## Volume per atom of SiGeSn2O8 (Cmmm) as a function of strain along [010] under uniaxial stress

Goal: find the strain along [010] under uniaxial stress at which the volume per atom of SiGeSn2O8 (Cmmm) reaches 10.297 Å³, within 0.009 Å³. Calculations with rigid-ion Morse in LAMMPS 22 Jul 2025 are used to answer this. Only -0.75, 0, +0.75 and +1.5 % are available as settings for the runs.

A first run is made at 0 % and gives 10.356 Å³.

With the value too high and the fact that stretching a crystal usually gives it more volume, -0.75 % is the next setting to run. It yields 10.298 Å³. Close enough to 10.297 Å³. Done after two runs.